### Finding the pressure that gives CsPbI3 (cubic perovskite) a target band gap

The aim of this search is to find the pressure at which the band gap of CsPbI3 (cubic perovskite) reaches 0.4 eV, within 0.1 eV. Each run is a GLLB-SC calculation in GPAW 26.7.0. Before these calculations, the structures had been relaxed with a different method, LDA. The set of settings for which runs can be carried out is fixed to 0, 2, 4 and 6 GPa.

A first run is made at 0 GPa. It gives 1.8 eV.

The first run used the setting at one end of the available range, and its result was too high. Only settings on one side of it remain, so the next run uses 2 GPa, which gives 1.2 eV.

A straight line through the last two runs reaches the target at about 4.7 GPa. The nearest available setting is 4 GPa, which gives 0.8 eV.

From the last two runs, a linear estimate puts the target at about 6.0 GPa. The run is made at 6 GPa, the nearest available setting, and gives 0.4 eV.

The search is complete after four runs, because this value is within the tolerance.

The runs discussed so far appear below, listed in the order in which they were made.

```
pressure (GPa)  band gap (eV)
0                         1.8
2                         1.2
4                         0.8
6                         0.4
```